Using PBEsol in VASP, I searched 13 crystals that contain zinc for a bulk modulus of 140 GPa, within 4 GPa, one calculation at a time. For each candidate, the volume per atom is known from earlier calculations. Here are the values.

```
candidate           volume per atom (Å³)
Mg3ZnCd2Te6 (P31m)                32.691
Mg3ZnSe3S (P4/mmm)                19.088
Zn4Te3Se (Pm-3m)                  21.677
ZnBe3Se2S2 (R3m)                  16.834
Li2ZnSnS4 (I-42m)                 20.756
MgZnHg2Se4 (Pmm2)                 26.539
TiZnIr2 (P4/mmm)                  13.897
CaHfZnIr (F-43m)                  18.305
ZnSiO3 (R-3c)                     10.602
NaLiZn3Te4 (P-43m)                27.081
ZnSnAs2 (P-4m2)                   25.052
Zn3CuS4 (P-43m)                   18.632
CaZnO2 (P4/mmm)                   11.744
```

In earlier results for crystals that contain zinc, a larger volume per atom is mostly paired with a lower bulk modulus. I used that pattern to decide which candidate to try.

I began with Li2ZnSnS4 and got 45 GPa.

The value is too low, so the next candidate has a smaller volume per atom: CaZnO2, at 11.744 Å³, giving 138 GPa.

This crystal fits the target of 140 GPa, and I stopped there after two runs.